### Finding the biaxial strain in the (001) plane that gives TiNbSi2 (Immm) a chosen density

We look for the biaxial strain in the (001) plane at which the density of TiNbSi2 (Immm) reaches 5.51 g/cm³ within 0.01 g/cm³, and answer this with PBEsol calculations in Quantum ESPRESSO 7.5. Only the settings -0.5, 0, +0.5 and +1 % are open to calculation.

Our first run uses +1 % and returns 5.45 g/cm³.

So far the result is too low, and stretching a crystal usually lowers its density. The search therefore continues with 0 % and obtains 5.51 g/cm³.

The result meets the target within the tolerance, and the search stops after two runs.